## Selecting, from crystals that contain sulfur, a crystal of given volume per atom

Which of 11 crystals that contain sulfur has a volume per atom of 48.632 Å³, within a tolerance of 0.700 Å³? To answer this, the volume per atom of individual candidates is calculated in turn with MACE-MPA-0 in MACE 0.3.16.

The following table lists the known mean atomic mass of each candidate.

```
candidate    structure  mean atomic mass (u)
TiPbS3            P4mm                    70
Sn3SeS2           Immm                    83
AgRuSO             R3m                    64
BPSO3               P1                    20
CdZnS2           P-6m2                    60
GaBSO2            Ima2                    29
Cd7Se2S5           R3m                    79
ZnCd3Te2SeS       Pmm2                    96
Zn3Se2S         Cmc2_1                    64
Cs4SeS            R-3m                   107
MgZnHg2S4         Pmm2                    77
```

As earlier results for crystals that contain sulfur show, those with a higher mean atomic mass mostly have a larger volume per atom as well, and this relationship informs the order in which candidates are examined.

Starting with GaBSO2, the calculated volume per atom is 14.104 Å³. Since the result falls short of the target, the next candidate is chosen with a higher mean atomic mass. This is Cs4SeS, with a mean atomic mass of 107 u, and its calculation yields 48.485 Å³. With this result, the crystal sought has been found, the target of 48.632 Å³ having been met after two runs.